Our aim was to locate the pressure at which MgH2 (rutile) has a density of 1.58 g/cm³, allowing a deviation of 0.01 g/cm³, and we did this through a series of PBEsol calculations in Quantum ESPRESSO 7.5. The calculations could only be carried out at 0, 2.5, 5 and 7.5 GPa, so the answer has to be read from these settings.

The search opened with a run at 0 GPa, which gave 1.45 g/cm³. Since pressure raises the density, and the value found so far was too low, the search shifted to 5 GPa, where the result was 1.58 g/cm³. This lies within the tolerance, so the search ended here after two runs.